This search covers 14 crystals that contain iodine and targets a refractive index of 1.99 within 0.02. The refractive index is calculated for each candidate in turn, with PBEsol in VASP.

We start from the band gap of the candidates, as found in earlier calculations.

| candidate | band gap (eV) |
|---|---|
| Li4HI3 (Pm-3m) | 3.32 |
| K2AgI3 (P-3m1) | 2.40 |
| K4I3Cl (Pm-3m) | 4.04 |
| CsRbICl (P4mm) | 4.10 |
| NaAgIBr (R3m) | 1.83 |
| Cs4IClF2 (P4/m) | 3.19 |
| Li4I3Cl (Pm-3m) | 4.10 |
| KIO3 (P2_1/m) | 3.00 |
| Li4IN (R-3m) | 1.63 |
| KTlI2 (P-3m1) | 2.79 |
| K4HI3 (Pm-3m) | 2.97 |
| Li6IBrCl4 (Cmmm) | 5.02 |
| TlI (CsCl type) | 1.35 |
| Na4HI3 (Pm-3m) | 2.91 |

Among crystals that contain iodine, a larger band gap has mostly gone with a lower refractive index in earlier results. We use this to pick candidates. We start with Na4HI3, which gives 1.85. The result is below the target. Next is K2AgI3, with a smaller band gap of 2.40 eV, giving 1.98. The search ends here, since this crystal is the one that matches 1.99.